## Selecting from crystals that contain gallium by transverse speed of sound

The aim is to find, among 10 crystals that contain gallium, a crystal whose transverse speed of sound is 2.495 km/s to within 0.040 km/s. The transverse speed of sound was computed with r2SCAN in VASP, one candidate at a time.

The following table lists the volume per atom of each candidate, taken from earlier calculations.

```
candidate           volume per atom (Å³)
Ga2CdSnAs4 (I-42m)                25.474
GaN (rock salt)                    9.420
Sc3GaH12 (R-3m)                   16.074
Ga2CdPbAs4 (I-42m)                26.198
AlGaRu2 (Heusler)                 13.380
AlGa2InSb4 (Cm)                   30.533
Ga2CdGeAs4 (I-42m)                24.009
Al2GaAg3S6 (P31m)                 18.490
Ga2InSbP2 (P3m1)                  24.826
Al3GaOs2 (C2)                     13.866
```

In earlier results for crystals that contain gallium, the volume per atom and the transverse speed of sound mostly move in opposite directions, so that a larger volume per atom goes with a lower transverse speed of sound. We use this to pick candidates. The first candidate is Ga2CdPbAs4, whose transverse speed of sound comes out as 2.261 km/s. This is below the target, so we turned to Ga2CdGeAs4, whose volume per atom of 24.009 Å³ is smaller. Its result is 2.676 km/s. The linear estimate based on the last two results is a volume per atom of about 24.964 Å³. We therefore calculated Ga2InSbP2, whose volume per atom of 24.826 Å³ is the closest among those left, and obtained 2.795 km/s. With Ga2InSbP2, the result went the wrong way, which means the volume per atom is not all that counts. We nevertheless continue the search. Since the result is too high, we moved to a larger volume per atom and calculated Ga2CdSnAs4 (25.474 Å³), obtaining 2.506 km/s. With this result, the crystal is identified after four runs.